**Searching films that contain germanium for a target minimum direct gap**

Among 10 films that contain germanium, we look for one with a minimum direct gap of 1.4 eV, to within 0.1 eV. Candidates are calculated one after another with PBE in GPAW. Before the search, the mean nearest-neighbour distance of each candidate is known from previous calculations, as listed below.

```
candidate        crystal structure                    film  mean nearest-neighbour distance (Å)
SiGeO4(001)                 P2_1/c                   7.0 Å                               1.7178
CaAl2Ge2(11-20)              P-3m1                   4.2 Å                               2.6372
In2Ge2O7(110)                 C2/m                  16.0 Å                               1.8517
BeGeAs2(11-20)                 R3m                   3.9 Å                               2.2682
Ge3TeSeS(010)                   Cm                   4.0 Å                               2.5369
HfGeO4(100)                   Cmmm                  13.1 Å                               1.9288
CdGeAs2(110)                 I-42d                   4.3 Å                               2.4472
GePbSe2(110)                P4/mmm                  11.9 Å                               2.7091
ZrGeO4(001)                 I4_1/a                   5.3 Å                               1.8565
Ge6As2N4O3(110)                  –  9 Å, As at the surface                               1.8874
```

For films that contain germanium, earlier results link mean nearest-neighbour distance and minimum direct gap: where the mean nearest-neighbour distance is larger, the minimum direct gap is mostly smaller. This trend guides the choice.

The calculation for Ge3TeSeS(010), the first candidate, gives 1.2 eV. This is too low, so the next candidate has a smaller mean nearest-neighbour distance: CdGeAs2(110), at 2.4472 Å. It gives 0.9 eV. The rule of thumb fails for CdGeAs2(110), whose result moved away from the target. The mean nearest-neighbour distance is therefore not the only thing that counts. Since the result is too low, we chose BeGeAs2(11-20), whose mean nearest-neighbour distance is smaller at 2.2682 Å, and obtained 1.3 eV. After three runs, BeGeAs2(11-20) gives 1.3 eV and meets the target.